Which of 8 sheets that contain gallium has an interlayer binding energy of 0.28 J/m², within 0.01 J/m²? The interlayer binding energy is calculated with MACE-MPA-0+D3(BJ) in MACE, one candidate at a time. Earlier calculations give the layer spacing for every candidate. The values are as follows.

| candidate | form | layer spacing (Å) |
|---|---|---|
| GaTe | parallel, Te over Te | 9.0990 |
| Ga2TeSe | parallel, Te over Se | 8.9002 |
| Ga2SeS | parallel, S over Ga | 7.9743 |
| GaInS2 | turned 180°, S over a hollow | 7.8820 |
| GaInSeS | turned 180°, Se over S | 8.6368 |
| GaInSe2 | parallel, Se over Se | 9.2226 |
| GaSe | turned 180°, Se over a hollow | 7.9026 |
| GaInTeSe | turned 180°, Te over Se | 9.2508 |

Earlier results for sheets that contain gallium show that those with a larger layer spacing mostly have a lower interlayer binding energy. This guides the choice.

For the first candidate, GaTe, the calculated interlayer binding energy is 0.17 J/m². The result falls short of the target. The next candidate should have a smaller layer spacing, and Ga2SeS, at 7.9743 Å, is chosen. It yields 0.28 J/m². This crystal is the one sought, and the search ends.